I searched for the number of layers that gives MoS2 (R3m) a minimum direct gap of 1.65 eV, accepting a deviation of 0.01 eV. All runs used r2SCAN with VASP. The crystal structures had been relaxed with PBE+D3(BJ) before these calculations. It should be said that the calculations are restricted to 1, 2, 3 and 4 layers.

At 1 layer, the calculation gives 1.90 eV.
An extreme setting was used first, and the value it produced is too high. The remaining options are all on one side, so the next run is at 2 layers, with the result 1.81 eV.
That moved toward the target without reaching it. Continuing in the same direction to 3 layers gave 1.73 eV.
Still short of the target, though moving the right way. A run further along, at 4 layers, gave 1.65 eV.
This meets the target within the tolerance. The search is complete after four runs.